## The biaxial strain in the (110) plane that gives SiC (zinc blende) a chosen Poisson's ratio

Calculations with PBEsol, run in Quantum ESPRESSO, were used to find the biaxial strain in the (110) plane that brings the Poisson's ratio of SiC (zinc blende) to 0.10, allowing a deviation of 0.01. Calculations for this entry are available only at 0, +1.5, +3 and +4.5 %.

A first calculation at 0 % returns 0.17. Too high at the extreme setting, so the next run moves inward. At +1.5 % the result is 0.15. By a linear estimate from the last two runs, the target should lie near +5.2 %. Using the closest available setting, +4.5 %, gives 0.11. This result lies within the tolerance, and the search ends.